**Finding a target volume per atom among crystals with the Heusler structure that contain nickel**

Among 9 crystals with the Heusler structure that contain nickel, one with a volume per atom of 12.77 Å³, within 0.07 Å³, is sought. Calculations use optB88-vdW in VASP, for one candidate at a time. We already know the mean atomic mass of every candidate. The values are listed here.

```
candidate  mean atomic mass (u)
NiCu2Sb                   76.89
NiCu2Sn                   76.12
TiAlNi2                   48.06
HfAlNi2                   80.71
LiAl2Ni                   29.90
Al2CoNi                   42.90
ZrAlNi2                   58.90
NiCu2Pb                   98.25
TaAlNi2                   81.33
```

In earlier results for crystals with the Heusler structure that contain nickel, the mean atomic mass and the volume per atom mostly rise together. A higher mean atomic mass thus points to a larger volume per atom. This guides the choice. The first candidate is Al2CoNi. Its volume per atom comes out at 11.82 Å³. This lies below the target. We therefore try ZrAlNi2, whose mean atomic mass is higher, at 58.90 u. Its result is 14.32 Å³. The last two results suggest, on a straight line, a mean atomic mass of about 48.98 u. So TiAlNi2 comes next, with 48.06 u. It gives 12.72 Å³. This meets the target of 12.77 Å³, so the search ends here.